A search over biaxial strain in the (001) plane for a chosen strain normal to the plane of YScTa2O8 (P2)

For YScTa2O8 (P2), the question was at which biaxial strain in the (001) plane its strain normal to the plane would equal 1.064 %, to within 0.100 %. Runs with PBEsol in Quantum ESPRESSO were made to answer it. Only the settings -1.6, -0.8, +0.8 and +1.6 % were available for the runs.

Starting at +1.6 %, the first result was -1.192 %. The value so far was too low. Since a crystal that is stretched in a plane usually gets thinner across it, the next run used -0.8 %, which gave 0.539 %. A linear estimate from the last two runs put the target at about -1.53 %, so the next run was made at the nearest available setting, -1.6 %. It gave 1.026 %. The result lay within the tolerance of the target, so the search for 1.064 % was complete after three runs.